Selecting by transverse speed of sound among crystals that contain platinum

Among 16 crystals that contain platinum, I wanted to find one with a transverse speed of sound of 2.54 km/s, allowing 0.04 km/s. Rather than calculating all of them, I computed the transverse speed of sound with PET-OMat-S in UPET 0.3.1 for one candidate after another. The table below gives the mean nearest-neighbour distance for each candidate, as obtained in earlier calculations.

```
candidate,mean nearest-neighbour distance (Å)
AlCoCuPt (P4mm),2.513
Co3Ni2Pt (I4_1/amd),2.500
MnFeCo2Ni2Pt2 (P4mm),2.516
Co2CuPt (Pmmm),2.485
Pt4SiGe3 (Pm),2.458
Zn3PtTeSe3 (P4/mmm),2.719
MnCoPdPt5 (Pmm2),2.714
Ta2PtW (P4/mmm),2.809
TaGaPt (half-Heusler),2.625
TiAgPt2 (P4/mmm),2.806
PdPtSn8 (C222),2.830
VPt4 (I4/m),2.730
Ni4Pt3RuSi8 (Pm),2.345
FeNiPt2 (Pmmm),2.636
PtGeTeSe (P4/mmm),2.775
AlPtMo6 (Pm-3),2.529
```

In earlier results for crystals that contain platinum, the mean nearest-neighbour distance and the transverse speed of sound have mostly moved in opposite directions, a larger mean nearest-neighbour distance going with a lower transverse speed of sound. I follow this trend in picking the next candidate. A first calculation, for TaGaPt, gives 2.15 km/s. The result is below the target. Moving to a smaller mean nearest-neighbour distance, I took Co2CuPt, at 2.485 Å, which gives 2.55 km/s. That matches the target of 2.54 km/s, and the search among the crystals is complete.